Using PBE+D3(BJ) in GPAW, we look for the pressure that brings the lattice parameter a of Ag5I2F3 (Immm) to 3.97 Å, allowing a tolerance of 0.01 Å. Calculations are available only at the following settings: 0, 1.5, 3 and 4.5 GPa.

A first calculation at 4.5 GPa gives a value of 3.93 Å.

The current value is too low, and the physics offers a clear guide here: pressure usually shortens the lattice parameters. Following this, the search turns to 1.5 GPa, where the value is 3.97 Å. The value falls within the tolerance, and the search stops here, having used two runs.